For NiCu4Ag2 (I4mm), the mean nearest-neighbour distance should come to 2.510 Å, within 0.001 Å. Calculations with vdW-DF-C09 in SIESTA 5.4.2 determine the biaxial strain in the (001) plane needed. Calculations are available only at the following settings: -4.5, -3, -1.5 and 0 %.

We start at −1.5 % and obtain 2.504 Å. The result falls short of the target. A second run at −4.5 %, needed to find the direction, yields 2.513 Å.

The linear estimate from the last two runs is about −3.5 %. We take −3 %, the nearest setting available, and obtain 2.510 Å. The search is complete, since the result now meets the target of 2.510 Å within the tolerance. It used three runs.

Each run mentioned so far appears in the table below, listed in the order of calculation.

```
strain (%)  mean nearest-neighbour distance (Å)
−1.5                                      2.504
−4.5                                      2.513
−3                                        2.510
```